This search goes through 11 crystals of the Cu3Au type to find one with a Debye temperature of 431.96 K within 8.00 K. The calculations use PBEsol in Quantum ESPRESSO 7.5, one crystal at a time. Previous calculations have established the volume per atom of each candidate. These values are collected here.

| candidate | volume per atom (Å³) |
|---|---|
| NaGe3 | 18.9 |
| ScGa3 | 16.6 |
| Rh3Ir | 13.6 |
| TiIr3 | 14.1 |
| TaRu3 | 14.3 |
| ZrIr3 | 15.2 |
| La3Sn | 30.2 |
| TiZn3 | 14.3 |
| NiW3 | 14.4 |
| HfIr3 | 15.1 |
| AgMo3 | 15.4 |

Among crystals of the Cu3Au type, a larger volume per atom has mostly gone together with a lower Debye temperature in earlier results. The search uses this as a guide. The first candidate is TiZn3, and its Debye temperature comes out as 368.68 K. The result lies below the target. We therefore move to a smaller volume per atom and calculate Rh3Ir (13.6 Å³), which yields 491.42 K. This is too high, so a crystal with a larger volume per atom is next: TiIr3, whose volume per atom is 14.1 Å³. It gives 436.70 K. It matches the target of 431.96 K within the tolerance, and the search stops after three runs.